Target: a maximum zone-centre phonon frequency without LO shift of 255.1 cm⁻¹, within 9.0 cm⁻¹, among 14 crystals that contain platinum. Each candidate is calculated separately with PBE in VASP.

The candidates and their mean nearest-neighbour distance, taken from earlier calculations:

| candidate | structure | mean nearest-neighbour distance (Å) |
|---|---|---|
| BaPtSb | P-6m2 | 2.99 |
| Rb2PtGe2 | P-3m1 | 2.79 |
| HfPtRuSi2 | I-4m2 | 2.48 |
| Cu2Pt | P-3m1 | 2.59 |
| TiPtSn | half-Heusler | 2.70 |
| Rb2PtBr6 | Fm-3m | 2.79 |
| NiPtSi | I-4m2 | 2.40 |
| In3Pt2 | P-3m1 | 2.76 |
| Pt2Os | Immm | 2.73 |
| LaPt2Sn | P4/mmm | 3.06 |
| MnPtSi | half-Heusler | 2.51 |
| V6PtSi | Pm-3 | 2.42 |
| AlAgPtIr | P4mm | 2.68 |
| AuPt2 | CdI2 type | 2.82 |

For crystals that contain platinum, earlier results indicate that the maximum zone-centre phonon frequency without LO shift is mostly lower when the mean nearest-neighbour distance is larger. This is used to select candidates.

The search begins with TiPtSn, for which the calculated maximum zone-centre phonon frequency without LO shift is 205.8 cm⁻¹. Too low. Moving to a smaller mean nearest-neighbour distance, Cu2Pt (2.59 Å) is calculated next and gives 233.4 cm⁻¹. Linear estimate from the last two points: target at a mean nearest-neighbour distance of about 2.50 Å. Closest remaining candidate: MnPtSi, at 2.51 Å. Result: 259.8 cm⁻¹. This crystal satisfies the tolerance for the target value 255.1 cm⁻¹, which ends the search after three runs.